At which biaxial strain in the (001) plane does the minimum direct gap of Sr2HfTiO6 (Amm2) reach 3.18 eV, within 0.01 eV? This was determined by PBE calculations in VASP. Only the following settings can be computed: -2, -1, 0, +1 and +2 %.

A first calculation at 0 % gives a value of 3.16 eV.

This is below the target. Since a single run does not show which direction to take, a second run is made at -1 %, giving 3.18 eV.

This value meets the target within the tolerance, and the search is therefore complete.